Here we search 13 crystals of two elements for a minimum direct gap of 3.58 eV, allowing 0.20 eV either way. Every calculation is an r2SCANh run in VASP, made for one candidate before moving on. Before these calculations were made, each structure was relaxed using r2SCAN. Each candidate's mean atomic mass is available in advance, and the values are set out below.

| candidate | structure | mean atomic mass (u) |
|---|---|---|
| GaN | P4_2/mnm | 41.87 |
| SiGe7 | Pmn2_1 | 67.06 |
| GeO2 | P6_222 | 34.88 |
| CdSe | wurtzite | 95.69 |
| HfO2 | P2_1/c | 70.16 |
| Ga3Ru | P4_2/mnm | 77.56 |
| ZnO | wurtzite | 40.69 |
| Mg3As2 | P-3m1 | 44.55 |
| SnO2 | P6_222 | 50.24 |
| BeO | rock salt | 12.51 |
| GaAs | zinc blende | 72.32 |
| Si3N4 | P6_3/m | 20.04 |
| HfO2 | Pca2_1 | 70.16 |

In earlier results for crystals of two elements, those with a higher mean atomic mass have mostly had a smaller minimum direct gap, so we choose candidates with this in mind. For the first candidate, GaAs, we obtain a minimum direct gap of 1.45 eV. That is too low, so we turn to a crystal with a lower mean atomic mass: SnO2, whose mean atomic mass is 50.24 u. It gives 3.58 eV. This is the crystal we were looking for, so the search ends here.